Density of Al2PN (R3m) as a function of biaxial strain in the (11-20) plane

The question is at which biaxial strain in the (11-20) plane the density of Al2PN (R3m) comes to 2.735 g/cm³ to within 0.007 g/cm³. It is answered by calculations with PBEsol in VASP. Calculations can be carried out at the following settings only: -1, 0, +1 and +2 %.

Starting at 0 %, the calculation yields 2.749 g/cm³.

The current result is too high. It is known that stretching a crystal usually lowers its density, so the search moves to +1 %, where the value is 2.712 g/cm³.

The target of 2.735 g/cm³ falls between the results for 0 % and +1 %, which are neighbouring settings, and no available setting lies between them. Both results miss the tolerance. The better of the two is 0 %, with 2.749 g/cm³, and a straight-line estimate puts the target at about +0.4 %.